# Finding the biaxial strain in the (0001) plane that gives CaZnCdSb2 (P3m1) a chosen strain normal to the plane

This section asks what biaxial strain in the (0001) plane brings the strain normal to the plane of CaZnCdSb2 (P3m1) to 0.84 %. A tolerance of 0.20 % applies, and the calculations use PBEsol in GPAW 26.7.0. No settings other than -2, -1, +1 and +2 % can be run.

A first run at +2 % gives −1.60 %. So far the value is too low. The relevant fact is that a crystal that is stretched in a plane usually gets thinner across it. Accordingly, +1 % is tried next. Its result is −0.83 %. Fitting a straight line through the last two runs suggests about −1.2 %. At −1 %, the nearest available setting, the value is 0.79 %. With this value the target is reached within the tolerance. The search is complete.